The aim is to establish the pressure for which the volume per atom of AlAs (zinc blende) lies within 0.060 Å³ of 22.209 Å³. To this end, runs at several settings were made with LDA in Quantum ESPRESSO. Calculations can be performed only at the following settings: 0, 1, 2 and 3 GPa.

Starting at 0 GPa, one obtains 22.377 Å³. The next run uses 1 GPa and gives 22.093 Å³. This setting was chosen because the value so far was too high, and pressure lowers the volume per atom. No available setting meets the tolerance. The results for 0 GPa and 1 GPa, which are neighbours, enclose the target of 22.209 Å³, and linear interpolation between them places it at about 0.6 GPa. The nearest result is that of 1 GPa, namely 22.093 Å³.